For 9 crystals that contain silicon, the aim is to find one with a minimum optical phonon frequency of 75.91 cm⁻¹ (tolerance 2.00 cm⁻¹). The minimum optical phonon frequency was obtained one candidate at a time, using MACE-MPA-0 in MACE 0.3.16. The following table lists the previously calculated bulk modulus of each candidate.

<table>
<tr><th>candidate</th><th>bulk modulus (GPa)</th></tr>
<tr><td>Cu4SiGeO8 (I-4)</td><td>110.54</td></tr>
<tr><td>HfWSi4 (Cmmm)</td><td>172.79</td></tr>
<tr><td>PtIr3Si3Ge (Pm)</td><td>202.29</td></tr>
<tr><td>HfCo2MoSi2 (Pmn2_1)</td><td>220.44</td></tr>
<tr><td>Ba4AlGa3Si4H4 (P3m1)</td><td>49.37</td></tr>
<tr><td>Nb4WSi (P4/mcc)</td><td>172.97</td></tr>
<tr><td>Cd4SiGeO8 (I-4)</td><td>85.18</td></tr>
<tr><td>HfSi5N8 (R-3m)</td><td>263.53</td></tr>
<tr><td>VW3Si8 (Cmmm)</td><td>271.42</td></tr>
</table>

Previous results on crystals that contain silicon were used as a guide. For these, a higher bulk modulus has mostly been accompanied by a higher minimum optical phonon frequency. For HfWSi4, taken as the first candidate, 109.27 cm⁻¹ is obtained. This is too high, so a crystal with a lower bulk modulus is taken next: Cd4SiGeO8, with a bulk modulus of 85.18 GPa. It gives 55.08 cm⁻¹. From a straight line through the two most recent results, a bulk modulus of about 118.86 GPa is expected to meet the target. Cu4SiGeO8, with 110.54 GPa, is nearest among those left and yields 75.89 cm⁻¹. This crystal meets the tolerance and is the one that was looked for.